# Solution: tuning the lattice parameter a of ZrReTe2S2 (P-6m2) through the pressure

Here I determine the pressure at which ZrReTe2S2 (P-6m2) reaches a lattice parameter a of 3.3914 Å, within 0.0020 Å, by calculation with rev-vdW-DF2 in VASP. For the calculations, I am limited to 0, 0.5, 1, 1.5 and 2 GPa.

At 1.5 GPa I obtain 3.3654 Å. So far the value is too low. From physics, pressure usually shortens the lattice parameters. I therefore continue with 0.5 GPa, and the result is 3.3842 Å. The straight line through the last two runs crosses the target at about 0.12 GPa. I therefore calculate at 0 GPa, the nearest setting, which yields 3.3928 Å. With this I have met the target of 3.3914 Å after three runs.